In this protocol the pressure is varied until the Drude plasma energy of HfN (rock salt), calculated with PBE in VASP 6.6.1, matches 9.186 eV within 0.008 eV. Runs are available at 0, 1.5, 3 and 6 GPa and at no other setting.

Starting at 0 GPa, we obtain 9.149 eV. With the first run placed at the outermost setting and its result below the target, every remaining candidate lies on one side. The next step is 1.5 GPa, and it gives 9.187 eV. This lies within the tolerance around the target of 9.186 eV, so the search ends here after two runs. From interpolation between the runs, a value of exactly 9.186 eV corresponds to a setting of about 1.46 GPa.